The goal is to find the number of layers that gives SnS2 (P6_3mc) an ionisation energy of 6.79 eV, within 0.01 eV. Calculations with TPSS in VASP are used for this. The crystal structures had been relaxed with PBE+D3(BJ) before these calculations. We were limited to runs at 1, 2, 3 and 4 layers.

At 4 layers, the first run gives 6.67 eV.
The first result, taken at the outermost setting, was under the target. The search can only move one way from there, so 2 layers followed, giving 6.79 eV.
This value is close enough to 6.79 eV. No further runs are needed.